This page records a search among 12 crystals of space group P4/mmm for a mean nearest-neighbour distance of 2.4188 Å (tolerance 0.0300 Å). Calculations were done one by one with PBE in VASP 6.6.1. Known mean atomic mass of the candidates:

```
candidate   mean atomic mass (u)
CaCdF4                        38
ZnGaCu2                       66
InPt6Sb                      176
ZnAl3Pt12                    155
AlNi2Si                       43
Ni2Cu3                        62
K2PtCl4                       59
KTi2AlO6                      26
LuBi2BrO4                     92
SnPbSO2                       78
Ca2NbVO6                      32
Ba2LuCu3O6                    61
```

The choice follows a trend seen earlier among crystals of space group P4/mmm, where a higher mean atomic mass mostly goes with a larger mean nearest-neighbour distance.

The first candidate is Ca2NbVO6, and its mean nearest-neighbour distance comes out as 2.0954 Å. Below the target, so I went to a higher mean atomic mass. LuBi2BrO4 (92 u) gives 2.4171 Å. This crystal fits the target within the tolerance, and I stopped the search after two runs.